# Tuning the mean nearest-neighbour distance of ZnCd2HgTe4 (I-4) by share of Cd replaced by Mg

The task is to find the share of Cd replaced by Mg at which the mean nearest-neighbour distance of ZnCd2HgTe4 (I-4) reaches 2.7143 Å, within 0.0006 Å. This is determined by calculations with PET-OMat-S+D3(BJ) in UPET. Runs are limited to 0, 25, 50, 75 and 100 %.

Run 1 at 75 % gives 2.7048 Å. This is below the target. Since one run does not show which direction to take, a second run is made at 100 %. It gives 2.7029 Å. Direction incorrect. The next run at 25 %, on the other side, gives 2.7104 Å. The last step went in the right direction but not far enough, so the next run is at 0 %. It gives 2.7142 Å. The deviation from the target is within the tolerance, which ends the search.